For TaNb4N5 (P-6m2), the strain along [11-20] under uniaxial stress is changed until the volume per atom comes to 11.07 Å³, within 0.01 Å³. Method: PET-OMat-S. Program: UPET 0.3.1. Runs are available only at -1, 0, +1 and +2 %.

First run: +2 %, giving 11.20 Å³. The value so far is too high. Since stretching a crystal usually gives it more volume, the next setting is +1 %. It gives 11.14 Å³. A linear estimate from the last two runs puts the target at about −0.2 %. The next run is at 0 %, the nearest setting. Result: 11.07 Å³. This is within the tolerance. The search ends.